## Search for the pressure that gives ZrAl3 (I4/mmm) the wanted mean nearest-neighbour distance

At which pressure does the mean nearest-neighbour distance of ZrAl3 (I4/mmm) reach 2.769 Å, within 0.004 Å? This was determined with LDA calculations in SIESTA. Runs are restricted to 0, 2.5, 5 and 7.5 GPa.

The search begins at 0 GPa, where the result is 2.798 Å.

So far the result is too high, and pressure usually brings the atoms closer together. The search therefore moves to 2.5 GPa, where the value is 2.779 Å.

A further step in the same direction, to 7.5 GPa, gives 2.744 Å.

The linear estimate based on the last two runs is about 3.9 GPa. Running at the nearest available setting, 5 GPa, yields 2.761 Å.

The settings 2.5 GPa and 5 GPa are neighbours among those available, and the target of 2.769 Å lies between their results. Neither result is within the tolerance, however. The closer of the two is 5 GPa, with 2.761 Å, and a straight line between the two results reaches 2.769 Å at about 3.9 GPa.

Below, the complete set of runs described in this section is given in the sequence in which they were made.

| pressure (GPa) | mean nearest-neighbour distance (Å) |
|---|---|
| 0 | 2.798 |
| 2.5 | 2.779 |
| 7.5 | 2.744 |
| 5 | 2.761 |